### Finding the pressure that gives RuPbO3 (cubic perovskite) a chosen maximum atomic spin moment

My aim was to find the pressure for which the maximum atomic spin moment of RuPbO3 (cubic perovskite) comes to 1.129 μB with an accuracy of 0.005 μB. I did this with r2SCAN in the unnamed code. Before these calculations, I had relaxed the crystal structures with PBE. Runs were possible only at 0, 2.5, 5, 7.5 and 10 GPa, so I had to choose from these values.

At 0 GPa, where I began, the value came out as 1.271 μB. The starting setting was already at the limit of the range, and the value was too high, so only one direction was left to search. The run with 5 GPa gave 1.145 μB.

That step was in the right direction, though not large enough, so I kept going to 7.5 GPa. There I got 1.128 μB. The result is within the tolerance, which ended the search after three runs.